I sought the biaxial strain in the (001) plane at which the volume per atom of CuBSe2 (I-42d) comes to 16.682 Å³ with a tolerance of 0.010 Å³, running PBEsol calculations in the unnamed code at several settings. The available data are limited to the settings 0, +0.5, +1 and +1.5 %.

The run at 0 %, with which I began, gives 16.543 Å³. The value so far is too low. Since stretching a crystal usually gives it more volume, I move to +0.5 %, which gives 16.616 Å³. From the last two runs, a linear estimate puts the target at roughly +0.95 %. At +1 %, the nearest available setting, the result is 16.686 Å³. At +1 % the result, 16.686 Å³, meets the target. The search is therefore complete after three runs.